Sought is the one among 13 crystals that contain selenium whose minimum direct gap equals 1.30 eV within 0.04 eV. Each candidate is calculated in turn with PBE+D3(BJ) using GPAW. Structural relaxation preceded the calculations and was done with PBEsol.

For each candidate, the table gives the known mean atomic mass.

```
candidate	structure	mean atomic mass (u)
Li2CdSnSe4	I-42m	70.1
ZnGa2Se4	I-4	74.4
Cd2SeS	P3m1	84.0
Zn3Se2S	Cmc2_1	64.4
Si2GeSnSe8	P2	73.3
GeSnSe4	I-4	84.5
AlGaSe3	Cm	66.7
MgCdSe2	P3m1	73.7
Zn3CdTe3Se	P3m1	96.3
Al2Ag2SeS3	C2	55.6
ZnCdSe2	R3m	83.9
Na6AsPSe4S4	P1	43.0
Mg6Cd2Se3S5	P3m1	48.0
```

In earlier results for crystals that contain selenium, those with a higher mean atomic mass were mostly the ones with a smaller minimum direct gap. This is used to pick the next candidate.

A first calculation, for GeSnSe4, yields a minimum direct gap of 1.23 eV. With the value below the target, ZnCdSe2 is tried next for its lower mean atomic mass of 83.9 u. The result is 0.74 eV. The result for ZnCdSe2 moved away from the target, against the rule of thumb, so the mean atomic mass is not all that counts. The search continues. Since the result is too low, the next candidate has a lower mean atomic mass. Zn3Se2S, with 64.4 u, gives 1.69 eV. According to a straight line through the last two results, the target corresponds to a mean atomic mass near 72.4 u. Si2GeSnSe8, whose mean atomic mass of 73.3 u is closest among those left, yields 1.29 eV. With this crystal found, the search is complete after four runs.